# Tuning the density of Pt (fcc) by share of Pt replaced by Ir

Task: find the share of Pt replaced by Ir at which the density of Pt (fcc) reaches 21.90 g/cm³, within 0.06 g/cm³. Calculations with PET-OMAD-S in UPET 0.3.1 answer this. Permitted settings for the runs are 0, 25, 50, 75 and 100 %. Intermediate values are not available.

At 75 %, the result is 22.48 g/cm³. The result exceeds the target. A second run at 50 %, to find the direction, gives 22.13 g/cm³. A linear estimate from the last two runs puts the target at about 34 %. The run at 25 %, the closest setting, gives 21.86 g/cm³. The target is met within the tolerance, which ends the search.